## Tuning of the volume per atom of MgPbSeS (P-6m2) by biaxial strain in the (0001) plane

The biaxial strain in the (0001) plane at which the volume per atom of MgPbSeS (P-6m2) reaches 22.7 Å³ within 0.1 Å³ is sought. It is determined by LDA calculations with CP2K. Calculations can be carried out only at -0.8, 0, +0.8 and +1.6 %.

A first run is made at -0.8 %, giving 22.2 Å³.

It is known that stretching a crystal usually gives it more volume. With the current value too low, 0 % was therefore chosen next, and 22.4 Å³ was obtained.

The direction was right, but the change was too small. At +0.8 %, further on, 22.7 Å³ is obtained.

With this, 22.7 Å³ is matched within the tolerance after three runs, and the search is closed.